Among 13 crystals of space group Cm, the search looks for one whose volume per atom comes to 11.07 Å³, give or take 0.80 Å³, calculating candidates one by one with PBE in GPAW 26.7.0.

What is known beforehand is the mean atomic mass of each crystal, listed in the table below.

| candidate | mean atomic mass (u) |
|---|---|
| Ge7SnC4 | 56.3 |
| AlIn4As5 | 86.1 |
| SiGe2C2 | 39.5 |
| Sn2Bi2Se5 | 116.7 |
| Pt2TeSe2S | 118.0 |
| Si3Ge7C2 | 51.4 |
| Nb3AsP2 | 69.3 |
| MgZnTe2 | 86.2 |
| Mg2Cd3Te4Se | 97.5 |
| MgZrTa2O8 | 50.5 |
| Ge3Sn5Pb2 | 122.6 |
| HfTiSi8C10 | 28.6 |
| Zn6TeSO4 | 51.3 |

In earlier calculations on crystals of space group Cm, a higher mean atomic mass has mostly been accompanied by a larger volume per atom, which gives the search a sensible direction. The calculation begins with Ge7SnC4 and returns 16.43 Å³. That is too high, so the next candidate should have a lower mean atomic mass: SiGe2C2, with 39.5 u. It gives 14.07 Å³. The value lies above the target. A lower mean atomic mass is needed, and HfTiSi8C10, with 28.6 u, gives 11.33 Å³. This result is close enough to the target of 11.07 Å³, which makes this crystal the one sought.